This section follows a search among 8 crystals that contain nickel for a density of states near the Fermi level of 0.16 states/eV per atom, within 0.01 states/eV per atom, in which the candidates are calculated one at a time with PW91 in Elk 10.4.9. It should be said that the structures were not relaxed in these calculations but had been relaxed beforehand with PBE.

The candidates are listed below together with their mean atomic mass, which is known already.

| candidate | mean atomic mass (u) |
|---|---|
| NiSi (CsCl type) | 43.39 |
| NiSi (NiAs type) | 43.39 |
| CoNi2Si6 (I4/mmm) | 38.31 |
| NiRu (R-3m) | 79.88 |
| NiSi (rock salt) | 43.39 |
| NiSi (P2_13) | 43.39 |
| NiSi (P6_3/mmc) | 43.39 |
| AlNiCu (half-Heusler) | 49.74 |

Previous calculations on crystals that contain nickel indicate that the density of states near the Fermi level is mostly higher where the mean atomic mass is higher. This relation, limited to crystals that contain nickel, is used to choose the next candidate.

For the first candidate, NiSi (NiAs type), the density of states near the Fermi level is found to be 0.44 states/eV per atom. As the last result is too high, we move to CoNi2Si6, whose mean atomic mass is lower at 38.31 u, and obtain 0.16 states/eV per atom. With this value inside the tolerance, the crystal in question has been found.